Selecting crystals of space group P4/mmm by their minimum direct gap

Among 11 crystals of space group P4/mmm, we searched for one with a minimum direct gap of 2.125 eV to within 0.060 eV. Each candidate was calculated in turn with PBEsol as implemented in CP2K. The crystal structures had been relaxed beforehand with a different method, PBE.

The mean atomic mass of each candidate is already known and is listed below.

```
candidate  mean atomic mass (u)
BaCaZr2O6                    46
Ca2TiSnO6                    34
KScHf2O6                     54
CaZr2PbO6                    53
Ba2NbInO6                    58
Ba2HfTiO6                    60
La2ScAlO6                    45
Ba2TaAlO6                    58
Ca2TaAlO6                    38
ZrTiPb2O6                    65
Sr2TaAlO6                    48
```

In earlier results for crystals of space group P4/mmm, crystals whose mean atomic mass is higher mostly have a smaller minimum direct gap. We rely on this trend when selecting candidates.

For the first candidate, Ba2TaAlO6, the minimum direct gap came out as 1.363 eV.

The last result fell short of the target. We therefore moved to a lower mean atomic mass and calculated BaCaZr2O6 (46 u), obtaining 3.454 eV.

The last two results define a straight line that reaches the target at a mean atomic mass of about 54 u. The nearest remaining candidate, KScHf2O6 with 54 u, gave 2.124 eV.

It is therefore the crystal that was looked for. The search required three runs.